## Selection of a crystal with a given band gap from a set of films that contain aluminium

Calculations with r2SCAN in VASP are used to find, among 12 films that contain aluminium, a crystal whose band gap equals 1.40 eV to within 0.08 eV. Only one candidate is calculated at a time. The mean nearest-neighbour distance of each candidate, known from earlier calculations, is listed in the following table.

```
candidate          crystal structure    film  mean nearest-neighbour distance (Å)
NbAlCo2(110)                  P4/mmm   3.9 Å                               2.4612
Al5SbAs3P(11-20)                 R3m   6.1 Å                               2.4301
AlGaNi2(110)                 Heusler   8.1 Å                               2.4331
MgAl2AgAu2(10-10)              P-3m1  11.6 Å                               2.6390
Al2GaInSb4(010)                   Cm  11.0 Å                               2.6753
Al2InN3(110)                  Cmc2_1   9.8 Å                               1.8935
Nb3Al8(100)                     C2/m  13.8 Å                               2.6982
AlGa2Sb3(100)                   Imm2   6.5 Å                               2.6542
Al4GaAsP4(010)                    Cm   3.9 Å                               2.2931
Al3Ga2As5(11-20)                 R3m   8.0 Å                               2.4322
Al4SbAs3(010)                     Cm   8.2 Å                               2.4593
Al2GaIn2P5(11-20)                R3m   8.0 Å                               2.3719
```

The choice of the next candidate was guided by earlier results for films that contain aluminium, according to which the band gap mostly falls as the mean nearest-neighbour distance rises.

A first calculation is performed for Al2GaIn2P5(11-20) and yields a band gap of 1.72 eV. Since the value is too high, the search moves to a larger mean nearest-neighbour distance. For Al4SbAs3(010), with 2.4593 Å, 1.36 eV is obtained. This is within the tolerance of the target, 1.40 eV, and this crystal is therefore identified as the one sought. The search ended after two runs.